# Finding the biaxial strain in the (001) plane that gives MgO (rock salt) a chosen mean nearest-neighbour distance

Problem: find the biaxial strain in the (001) plane for which the calculated mean nearest-neighbour distance of MgO (rock salt) lies within 0.0010 Å of 2.0731 Å. Method: LDA, in SIESTA. Only the following settings are available for runs: 0, +0.8, +1.6 and +2.4 %.

Starting at 0 %, we find 2.0905 Å. The result at the extreme setting exceeds the target, which leaves settings on a single side. Of these, +1.6 % is the next to run, and it returns 2.0733 Å. Since this is within the tolerance, the search is finished after two runs.